For Ti2C (R-3m), the Fermi velocity depends on the biaxial strain in the (10-10) plane. Runs with PBEsol in GPAW 26.7.0 are used to find where it equals 3.02 ×10⁵ m/s, within 0.01 ×10⁵ m/s. Calculations can be run only at the settings -1.5, -1, -0.5 and 0 %.

The search starts at 0 %, where the value is 2.95 ×10⁵ m/s. With the first run at the edge of the range and its value too low, one side of the range is closed. The next run is at -0.5 %. Its value is 2.99 ×10⁵ m/s. A straight line through the last two runs reaches the target at about -0.87 %. The nearest available setting is -1 %, and it gives 3.02 ×10⁵ m/s. The result falls within the tolerance around the target. The search is complete after three runs.